**Screening crystals of 5 elements for a target transverse speed of sound**

The target is a transverse speed of sound of 1.727 km/s, within 0.060 km/s, among 10 crystals of 5 elements. We evaluate the candidates singly with PET-OMat-S in UPET. From earlier calculations, the volume per atom of each candidate is known:

| candidate | volume per atom (Å³) |
|---|---|
| Sc2AlGa4InAs8 (Pm) | 25.861 |
| LaEuVPO8 (I-4m2) | 14.598 |
| Cu2HgGeTe2S2 (Fmm2) | 24.864 |
| Ga3In3SbAs4P (Pm) | 27.169 |
| CdAg2PbTeS3 (Cm) | 28.112 |
| Zn3Ga3Sb2AsS3 (Cm) | 24.239 |
| Al3GaB2As4P2 (Cm) | 19.116 |
| Zn2Cd2Te2SeS (Pm) | 28.709 |
| Al2Ga2SbAsP2 (P-4) | 23.584 |
| Mg2Zn2Cd4Te5Se3 (Pm) | 31.540 |

The choice follows a trend in earlier results for crystals of 5 elements: a larger volume per atom usually comes with a lower transverse speed of sound. We begin with Ga3In3SbAs4P, which gives 2.373 km/s. The result exceeds the target. We therefore pick Mg2Zn2Cd4Te5Se3, whose volume per atom is larger at 31.540 Å³, and obtain 1.763 km/s. That matches the target of 1.727 km/s, and the search stops after two runs.